# Finding a crystal of chosen transverse speed of sound among crystals of space group R3

One candidate at a time, the transverse speed of sound of 11 crystals of space group R3 is calculated with PBEsol in VASP until one comes to 2.604 km/s within 0.060 km/s. Earlier calculations give the following mean nearest-neighbour distance for each candidate.

| candidate | mean nearest-neighbour distance (Å) |
|---|---|
| ZnGeSn2O6 | 2.07 |
| Ni4Si3Ge | 2.36 |
| Sc2AlBiO6 | 2.00 |
| Sc3BiO6 | 2.09 |
| Y2AlGaO6 | 1.97 |
| Sc2AlGaS6 | 2.41 |
| CaZn5O6 | 1.99 |
| Ba2SrAl3Si3H3 | 2.13 |
| Sc2GaInSe6 | 2.62 |
| AlGa3Se6 | 2.52 |
| YScGa2O6 | 2.01 |

Earlier results suggest that, within crystals of space group R3, the transverse speed of sound is mostly lower where the mean nearest-neighbour distance is larger. This informs the next choice.

The first candidate is Sc3BiO6, with a transverse speed of sound of 3.419 km/s. Too high, so the search moves to a larger mean nearest-neighbour distance and takes Ni4Si3Ge, with 2.36 Å. The result is 2.600 km/s. This crystal is the one sought, and the search ends.